### The volume per atom of crystals that contain palladium and the search for a target value

Goal: a volume per atom of 11.50 Å³ ± 0.30 Å³ among 11 crystals that contain palladium. Candidates are calculated one by one (PET-OMat-S, UPET 0.3.1). Known mean atomic mass of each candidate:

```
candidate	mean atomic mass (u)
TiPd3 (P6_3/mmc)	92
Mn6FePd (Pm-3)	61
Pd2Pt6Si7Ge (Pm)	103
PdSb (zinc blende)	114
Zn2AuPdGe2 (R3m)	97
Fe6CoPd (Amm2)	63
InPd2Sb (Pmma)	112
ZrPdSi4 (Amm2)	52
ZrFePd (Imma)	84
Pd4Si3Ge (R3)	73
CoNiPdRuSi8 (R3m)	46
```

Guide: for crystals that contain palladium, earlier results show a larger volume per atom mostly where the mean atomic mass is higher.

The first candidate is Fe6CoPd, with a volume per atom of 12.25 Å³. Too high, hence Mn6FePd, with mean atomic mass 61 u, which is lower. It gives 11.62 Å³. This crystal is therefore the answer, found after two runs.